# The density of Ga2SbAs (R3m) as a function of the strain along [1-100] under uniaxial stress

We determine, through calculations with PBE in VASP, the strain along [1-100] under uniaxial stress at which the density of Ga2SbAs (R3m) equals 5.218 g/cm³ within 0.004 g/cm³. Runs were possible at -3, -2, -1 and 0 % and at no other settings, which limits the question to these points.

At -3 %, the initial run gives 5.274 g/cm³. The value so far was too high. Because stretching a crystal usually lowers its density, the next run used -1 %, which gave 5.219 g/cm³. This lies within the tolerance, so the search ends here.